At which biaxial strain in the (001) plane does the band gap of AlGa2As3 (Imm2) reach 1.565 eV, within 0.020 eV? This is determined by calculations with GLLB-SC in GPAW 26.7.0. Relaxation of the structures had been done with r2SCAN in advance. The available settings are limited to -1.5, -0.75, 0, +0.75 and +1.5 %.

Run 1, at 0 %: 1.714 eV. Result too high. A second setting, -0.75 %, is tested to fix the direction. It gives 1.758 eV. The last step went the wrong way, so +0.75 %, on the other side, is tried next. It gives 1.573 eV. The value is within the tolerance, and the search was stopped here, after three runs.